### Screening crystals that contain lithium by volume per atom

The task: find one of 16 crystals that contain lithium whose volume per atom is 27.055 Å³, within 0.700 Å³. We calculate candidates one by one with PBEsol in VASP.

The mean atomic mass of every candidate is already known. The table lists it.

| candidate | structure | mean atomic mass (u) |
|---|---|---|
| Li4MoH4 | I4/m | 14.19 |
| LiBTeS | Pmm2 | 44.35 |
| LiPS2 | P-3m1 | 25.51 |
| NaLiSb2F12 | R-3m | 31.34 |
| LiInC12 | P6/mmm | 18.99 |
| Li5TaO5 | C2/m | 26.88 |
| Li3TlTe2Se | P4/mmm | 79.91 |
| CaLi4Se2I2 | P4/mmm | 53.29 |
| LiVTe2 | R-3m | 78.27 |
| BaLiTiNbO6 | F-43m | 38.10 |
| LiSbTe2 | Pmma | 95.97 |
| LiGaO2 | P4/mmm | 27.17 |
| Li2Ag4GeSn | P4/mmm | 79.59 |
| Li4Zn4PN3 | P-43m | 30.19 |
| Li3Ga | Fm-3m | 22.64 |
| Li2WGeO6 | P4/m | 36.63 |

The choice follows a trend from earlier results for crystals that contain lithium: a higher mean atomic mass mostly comes with a larger volume per atom. Candidate one is LiGaO2. The calculation gives 8.354 Å³. The value falls short. We choose LiSbTe2, whose mean atomic mass of 95.97 u is higher. The calculation yields 27.418 Å³. This crystal meets the target. No further calculation is needed.